At which biaxial strain in the (001) plane does the mean nearest-neighbour distance of TaAl3 (I4/mmm) attain 2.7378 Å, within a tolerance of 0.0040 Å? This question is addressed by r2SCAN calculations in the unnamed plane-wave code. Runs could be performed exclusively at -1, 0, +1 and +2 %, and no intermediate settings were considered.

The first run, at +2 %, gives 2.7665 Å. The value obtained so far is too high. Since stretching a crystal usually moves its atoms apart, the next run used 0 %, which gave 2.7123 Å. A linear estimate from the last two runs gives about +0.9 %. The nearest setting that can be used is +1 %, yielding 2.7394 Å. The result agrees with the target of 2.7378 Å within the tolerance, which concludes the search.